Which of 14 crystals of three elements has a band gap of 4.72 eV, within 0.20 eV? The band gap is calculated with r2SCAN+D3(BJ)-ATM in the unnamed plane-wave code, one candidate at a time. The crystal structures had been relaxed beforehand with a different method, r2SCAN. Each candidate's mean atomic mass is known beforehand and given in the table.

| candidate | structure | mean atomic mass (u) |
|---|---|---|
| Zr4HfO10 | R-3m | 46.89 |
| LiNbO2 | P6_3/mmc | 32.96 |
| Hf2CN | R3m | 95.75 |
| Nb4As3P | P1 | 78.42 |
| SiGeO4 | C222_1 | 27.45 |
| LaIrP | I4_1md | 120.70 |
| HfTi3O8 | C222 | 37.51 |
| ZnCdSe2 | P3m1 | 83.93 |
| Al2CdBi2 | Cmmm | 116.87 |
| Hf2CO | R3m | 96.25 |
| LaYO3 | R32 | 55.16 |
| TaNb3S8 | P2/m | 59.68 |
| LaNbO4 | C2/m | 49.30 |
| Mg2SeS | I-42d | 39.91 |

For crystals of three elements, previous results indicate that the band gap is mostly smaller where the mean atomic mass is higher. Candidates are chosen accordingly. First, TaNb3S8 is calculated, giving 0.00 eV. Since the result is too low, SiGeO4 is chosen next for its lower mean atomic mass of 27.45 u. The result is 5.20 eV. A linear estimate places the target at a mean atomic mass of about 30.43 u. Among the remaining candidates, LiNbO2 is nearest with 32.96 u, and its result is 1.84 eV. Status: no match. Wanted mean atomic mass: between 27.45 u and 32.96 u, as inferred from the results so far and the search rule. Untried candidates in that range: none. Closest result: SiGeO4, 5.20 eV.